At which biaxial strain in the (0001) plane does the mean nearest-neighbour distance of Cr4AlSnC2 (P-6m2) reach 2.1616 Å, within 0.0010 Å? Calculations with PBEsol in VASP are used to find out. Results can be obtained at -2.4, -1.2, 0 and +1.2 %, but not at intermediate settings.

The first run, at 0 %, gives 2.1528 Å. The current result is too low, and stretching a crystal usually moves its atoms apart. This points to +1.2 % as the next setting. The run there gives 2.1609 Å. With the target at 2.1616 Å, the result falls within the tolerance. The search therefore stops.